### Finding the biaxial strain in the (001) plane that sets the density of K2PdF4 (I4/mmm)

At what biaxial strain in the (001) plane does the density of K2PdF4 (I4/mmm) reach 3.554 g/cm³, to within 0.008 g/cm³? We answer this with calculations using PBE in GPAW. We are restricted to the settings -3, -2, -1 and 0 %, since runs are possible at these and at no others.

We begin at -3 % and obtain 3.571 g/cm³. As the current value is too high and stretching a crystal usually lowers its density, the search moves to -1 %. This gives 3.490 g/cm³. Since the target falls between the values found at -3 % and -1 %, we try -2 %, which sits between them, and obtain 3.531 g/cm³. Between -3 % and -2 % there are no further settings, and although their results straddle 3.554 g/cm³, neither is close enough. We report -3 % as the closest, at 3.571 g/cm³. Drawing a straight line between the two results, the target would be met at about -2.6 %.

The table that follows lists each run in turn, in the order in which it was made.

| strain (%) | density (g/cm³) |
|---|---|
| -3 | 3.571 |
| -1 | 3.490 |
| -2 | 3.531 |